The aim is to find the biaxial strain in the (010) plane at which the mean nearest-neighbour distance of AlGa3AsP3 (Cm) reaches 2.3698 Å, within 0.0030 Å. Calculations with MACE-MPA-0 in MACE are used to answer this. Calculations are available only at the settings -1.5, 0, +1.5 and +3 %.

The initial run is made at 0 % and gives 2.3889 Å.

It is established that stretching a crystal usually moves its atoms apart. Since the value so far is too high, the search moved to -1.5 %, where the calculation gave 2.3699 Å. This is close enough to the target of 2.3698 Å, and the search stops.